Take 14 crystals that contain titanium. We look for a formation energy of −0.829 eV/atom, with a tolerance of 0.100 eV/atom. We calculate one crystal after another with PBEsol in VASP.

The table below lists the volume per atom for each candidate. These values come from earlier calculations.

| candidate | structure | volume per atom (Å³) |
|---|---|---|
| Ti2TaW3 | P3m1 | 15.99 |
| HfTiNbN3 | Cmmm | 10.45 |
| Ti2RuSi2 | P4/mbm | 14.28 |
| Ti3CN2 | C2/m | 9.49 |
| TiSi4C5 | Imm2 | 10.84 |
| TiSiGeN4 | Cm | 9.67 |
| TiCu2Mo | P4mm | 13.67 |
| ZrTiSe4 | P2_1/m | 21.20 |
| NaLiTi2O4 | C2/m | 9.71 |
| Mg4TiSnO8 | F-43m | 10.90 |
| Ti4BeRu3 | Im-3m | 13.84 |
| TiNbO4 | R-3m | 9.66 |
| HfTiN2O | Cm | 10.69 |
| TiAl8Pt3 | C222 | 16.48 |

Earlier results for crystals that contain titanium show a trend. Those with a larger volume per atom mostly have a higher formation energy. We use this to guide the choice.

The search begins with TiNbO4. Its formation energy is −2.726 eV/atom. We fell short. So we pick Ti2TaW3, which has a larger volume per atom of 15.99 Å³. The result is −0.061 eV/atom. Use the last two results for a linear estimate. It gives a volume per atom near 14.17 Å³. The best match left is Ti2RuSi2, at 14.28 Å³, which gives −0.842 eV/atom. This is close enough to −0.829 eV/atom. So this crystal is the one we wanted.